### Searching crystals of space group P-4m2 for one with a wanted transverse speed of sound

Here is how I searched the 14 crystals of space group P-4m2 for one with a transverse speed of sound of 4.1 km/s, to within 0.1 km/s. Each transverse speed of sound was calculated separately with LDA in CP2K 2026.2. The following table gives the volume per atom of all the candidates, as found in earlier calculations.

```
candidate   volume per atom (Å³)
In2SbAs                    30.63
B2SbAs                     15.29
SiGe3                      21.19
Si3Ge                      20.06
Zn3CdO4                    12.46
GaAlAs2                    22.27
AlIn3P4                    23.56
AlInP2                     22.28
SiC3                        7.75
AlGaIn2Sb4                 30.79
TiSiC2                     11.32
Al2SbAs                    25.25
Ga2SbAs                    24.97
GaInP2                     22.20
```

In earlier results for crystals of space group P-4m2, the ones with a larger volume per atom mostly have a lower transverse speed of sound, so I picked candidates with that in mind.

For Zn3CdO4, the first one I calculated, the result was 2.2 km/s. To bring the value up, the next candidate needed a smaller volume per atom, so I took SiC3 (7.75 Å³), which gave 9.1 km/s. On a straight line through the previous two points the target falls at a volume per atom of about 11.16 Å³. Taking the nearest candidate left, TiSiC2 (11.32 Å³), gave 4.1 km/s. That matches 4.1 km/s, so this crystal is the one the search was after.